### Which biaxial strain in its plane gives LaYGeI2 (single layer) the wanted mean nearest-neighbour distance

PBE calculations in Quantum ESPRESSO are used to find at which biaxial strain in its plane the mean nearest-neighbour distance of LaYGeI2 (single layer) equals 3.0978 Å, within 0.0020 Å. Calculations can be carried out only at the following settings: -1.5, -0.75, 0, +0.75 and +1.5 %.

Starting at 0 %, the result is 3.0888 Å. So far the result is too low, and stretching a crystal usually moves its atoms apart. This points to +1.5 % as the next setting, which yields 3.1072 Å. Next, a linear estimate through the last two runs gives about +0.73 %, so the run is made at +0.75 %, the nearest available. It gives 3.0981 Å. Here the result falls within the tolerance, which concludes the search.